# CuSn3O4 (P4mm): setting the density by biaxial strain in the (001) plane

This entry tracks a search over biaxial strain in the (001) plane for CuSn3O4 (P4mm). The target is a density of 6.100 g/cm³ within 0.010 g/cm³, and each run uses r2SCAN+D3(BJ) in VASP. Only -1.6, -0.8, 0, +0.8 and +1.6 % are available as settings for the runs.

At −0.8 %, the first calculation returns 6.201 g/cm³. With the value too high and the fact that stretching a crystal usually lowers its density, 0 % is the next setting to run. It yields 6.150 g/cm³. The target should fall at about +0.78 %, going by a straight line through the last two runs. +0.8 % is the nearest available choice and gives 6.100 g/cm³. This meets the tolerance. Search finished.